The target is a volume per atom of 20.46 Å³ ± 0.01 Å³ for AlP (zinc blende). The required strain along [001] under uniaxial stress is found from PBEsol runs in GPAW 26.7.0. The accessible settings are restricted to -2, -1, 0, +1 and +2 %.

A first calculation at 0 % yields 20.53 Å³. The current value is too high, and stretching a crystal usually gives it more volume. The search therefore moves to -2 %, with 20.40 Å³.

From a straight line through the last two points, the target lies near -1.1 %. The run at -1 %, closest to it, yields 20.46 Å³. This satisfies the tolerance, and the search is complete after three runs.